Using PBE in GPAW 26.7.0, the density of states near the Fermi level is calculated for one candidate after another, in order to find which of 11 crystals that contain tantalum reaches 0.31 states/eV per atom within 0.02 states/eV per atom. The values of volume per atom from earlier calculations are collected in the following table.

| candidate | structure | volume per atom (Å³) |
|---|---|---|
| TaWB2 | R-3m | 11.6 |
| TaVC2 | R-3m | 10.2 |
| Ba2TaFeO6 | P4/mmm | 13.9 |
| TaWCN | R3m | 10.9 |
| LaCeTa2S2 | P4mm | 24.1 |
| Ti5TaC4 | P3m1 | 12.5 |
| TaNbMo2P4 | Imm2 | 15.2 |
| Ta2MoSi6 | C222 | 14.3 |
| TaC | P3m1 | 14.1 |
| TaRuGe | P4/nmm | 16.2 |
| TaWCN | Pmm2 | 10.8 |

Since earlier results for crystals that contain tantalum show that a larger volume per atom mostly accompanies a higher density of states near the Fermi level, this relation serves as a guide in choosing among the candidates. The first candidate is TaNbMo2P4, whose density of states near the Fermi level comes out as 0.49 states/eV per atom. To lower the result, the search moves to a smaller volume per atom: Ti5TaC4, with 12.5 Å³, gives 0.52 states/eV per atom. The result for Ti5TaC4 moved away from the target, contrary to the rule of thumb. The volume per atom is therefore not all that determines the result. The search continues. As the value exceeds the target, the next candidate should have a smaller volume per atom. This is TaWCN (Pmm2), at 10.8 Å³, which gives 0.09 states/eV per atom. The last two results suggest, by a linear estimate, a volume per atom of about 11.7 Å³. TaWB2 is closest among those left, at 11.6 Å³. It yields 0.35 states/eV per atom. The result lies above the target. The next choice is therefore TaWCN (R3m), whose volume per atom of 10.9 Å³ is smaller. Its result is 0.32 states/eV per atom. This crystal is therefore the one sought, and the search ends.